**Which of the crystals that contain tantalum has the wanted formation energy**

Here, 14 crystals that contain tantalum are candidates, and the task is to find one whose formation energy is -2.54 eV/atom, within 0.10 eV/atom. Formation energy is calculated for each in turn with PBEsol in VASP 6.6.1.

For every candidate, the mean atomic mass is known in advance:

```
candidate            mean atomic mass (u)
Ta2W (Fmmm)                        181.91
ZrTa2SiC2 (P-3m1)                   84.21
TaW2N3 (Cm)                         98.44
Sr2TaInO6 (Fm-3m)                   56.70
Li2Ta2CdO7 (I4/mmm)                 50.02
TaNb2N3 (P3m1)                      68.13
TiTaN2 (P3m1)                       64.21
Ti2TaAl8W (Imm2)                    56.37
HfTa2N3 (P-6m2)                     97.07
Ta2CN (Cm)                          96.98
Mg2TaMoO6 (R3)                      42.15
Ti3TaSi4Ge4 (C2)                    60.62
Ti2TaC2N (P-3m1)                    52.45
TaW4Mo3 (Cmmm)                     150.52
```

For crystals that contain tantalum, earlier results indicate that the formation energy is mostly higher where the mean atomic mass is higher, which informs the choice of candidate.

The first candidate is TaNb2N3, with a formation energy of -0.92 eV/atom. Too high. Next comes Mg2TaMoO6, whose mean atomic mass is lower at 42.15 u, and it gives -2.50 eV/atom. With the target of -2.54 eV/atom met within the tolerance, this crystal is the one that was looked for.